Using PBEsol in VASP 6.6.1, the formation energy was computed candidate by candidate to find, among 12 crystals of space group Cmmm, one at −0.747 eV/atom within 0.100 eV/atom. The mean nearest-neighbour distance of each candidate, known from earlier calculations, is listed below.

```
candidate	mean nearest-neighbour distance (Å)
Zr4CN	2.27
W2MoS3O6	2.01
EuAg3Hg2	2.89
FeMo	2.57
MnAu3	2.82
CaCd2S3	2.59
TaCrO4	1.97
LaYRu4Si4	2.53
NbRuO4	2.00
Hg3SnS4	2.74
ZrNb3O8	2.14
Ge4TeSe3	2.80
```

The selection relied on a trend observed earlier for crystals of space group Cmmm: where the mean nearest-neighbour distance was larger, the formation energy was mostly higher as well.

The calculation for W2MoS3O6, the first candidate, yielded −1.203 eV/atom.

The result fell short of the target, so a candidate with a larger mean nearest-neighbour distance was calculated next. For ZrNb3O8, with 2.14 Å, the result was −2.715 eV/atom.

The result for ZrNb3O8 moved away from the target, contrary to the rule of thumb, so the mean nearest-neighbour distance did not determine the outcome alone. The search continued. As the result was too low, MnAu3 followed, with a larger mean nearest-neighbour distance of 2.82 Å. It gave 0.054 eV/atom.

The last two results, joined by a straight line, pointed to a mean nearest-neighbour distance of about 2.62 Å. Among those left, CaCd2S3 was closest at 2.59 Å, and it gave −0.771 eV/atom.

The result met the target of −0.747 eV/atom within the tolerance, and this crystal was taken as the one sought.